## A wanted volume per atom for InTe (rock salt), reached by changing the pressure

Search over pressure for InTe (rock salt). Target volume per atom: 29.965 Å³ within 0.200 Å³. Each run is a PBE calculation in SIESTA 5.4.2. Calculations can be done for 0, 2, 4, 6 and 8 GPa and for no other settings.

First setting 6 GPa. The value comes out as 28.042 Å³. Pressure lowers the volume per atom. The value so far is too low. So 2 GPa is tried next. It gives 30.038 Å³. This is within the tolerance. The search ends here. Between the runs, interpolation gives about 2.15 GPa for exactly 29.965 Å³.